Among 9 crystals of 5 elements, we are looking for one with a band gap of 1.889 eV, within 0.090 eV. We compute the band gap for one crystal after another, using PBEsol in VASP.

From earlier calculations, we already know the formation energy of each candidate:

| candidate | structure | formation energy (eV/atom) |
|---|---|---|
| CsRbAl2As2O7 | Imm2 | −2.18 |
| LaCu2BiSe2O2 | P4mm | −1.38 |
| CdAg2SiSe2S2 | C2 | −0.38 |
| SrLi2TaNbO7 | Cmcm | −2.84 |
| CrWMoTeSe12 | P4 | −0.02 |
| Mg5HgTeSe4S | Cm | −0.99 |
| Ba4HfTi2SnO12 | Amm2 | −3.07 |
| Y2ScCu2AgO6 | C2 | −2.39 |
| Al4GaIn2BN8 | Cm | −0.79 |

We can use a trend from earlier results: among crystals of 5 elements, when the formation energy goes up, the band gap mostly goes down. So when the band gap should be smaller, we pick a candidate whose formation energy is higher.

We begin with CdAg2SiSe2S2. The calculation gives 0.631 eV.

As the result falls short of the target, Mg5HgTeSe4S, with a lower formation energy of −0.99 eV/atom, is calculated next and gives 1.316 eV.

Linearly, the last two results point to a formation energy near −1.50 eV/atom. The closest candidate still open is LaCu2BiSe2O2 at −1.38 eV/atom, which gives 0.270 eV.

LaCu2BiSe2O2 doesn't follow the rule of thumb, since its result lies further from the target. So there is more to it than the formation energy. With the value below the target, SrLi2TaNbO7 is tried next for its lower formation energy of −2.84 eV/atom. The result is 1.808 eV.

The answer is SrLi2TaNbO7, with 1.808 eV, found after four runs.